Which of 15 crystals of space group Fm-3m had a maximum zone-centre phonon frequency without LO shift of 465 cm⁻¹, within 30 cm⁻¹? We calculated one candidate after another with PBE in GPAW. The table below lists the mean nearest-neighbour distance of each candidate from earlier calculations.

| candidate | mean nearest-neighbour distance (Å) |
|---|---|
| Cs2NaInF6 | 2.3654 |
| ScTaGe2O6 | 2.1585 |
| Cs2LiInCl6 | 2.7998 |
| Cs2InCuBr6 | 2.9415 |
| Cs2InAgBr6 | 2.9945 |
| KNaZn2F6 | 2.2136 |
| TaFe3 | 2.5599 |
| Fe3Si | 2.4347 |
| Mg2FeH6 | 1.7201 |
| Li3Ag | 2.8023 |
| Ba2TiPbO6 | 2.2014 |
| Cs2NaBiF6 | 2.4997 |
| Cs2NaLaF6 | 2.5376 |
| BaSrHf2O6 | 2.2662 |
| Cs2InAuBr6 | 3.0177 |

We relied on a trend seen earlier for crystals of space group Fm-3m, where those with a larger mean nearest-neighbour distance mostly had a lower maximum zone-centre phonon frequency without LO shift.

First, TaFe3 was calculated and gave 241 cm⁻¹. This was too low, so the next candidate had a smaller mean nearest-neighbour distance: Cs2NaInF6, at 2.3654 Å. It gave 448 cm⁻¹. This was the crystal the search had been looking for, found after two runs.